## Finding the biaxial strain in the (0001) plane that gives Mg (hcp) a target basal-plane product of resistivity and mean free path

For Mg (hcp), the biaxial strain in the (0001) plane is sought at which the basal-plane product of resistivity and mean free path comes to 9.758 ×10⁻¹⁶ Ω m² (within 0.010 ×10⁻¹⁶ Ω m²). Calculations with PBE in SIESTA 5.4.2 were used for this. The available settings are limited to 0, +0.5, +1 and +1.5 %.

The first run, at +1.5 %, gives 9.725 ×10⁻¹⁶ Ω m². +1 % was taken next, giving 9.755 ×10⁻¹⁶ Ω m². This follows because the first run, made at an extreme setting, was too low, so only settings on one side were left. The target of 9.758 ×10⁻¹⁶ Ω m² is thus met within tolerance, and the search stops here.